For CdCu2SnO4 (C2/m), the biaxial strain in the (001) plane is varied until the strain normal to the plane comes to 2.2 % within 0.2 %. Runs use VASP with PBEsol+U. The available settings are -2, -1, +1 and +2 %. Runs at other settings are not possible.

The first run, at +1 %, gives -1.1 %. The value is too low, and a crystal that is stretched in a plane usually gets thinner across it. The next setting is therefore -1 %, with a result of 1.1 %. From a straight line through the last two results, the target lies near -2.0 %. At -2 %, the closest available setting, the result is 2.3 %. That is close enough to 2.2 %, and no further runs are made.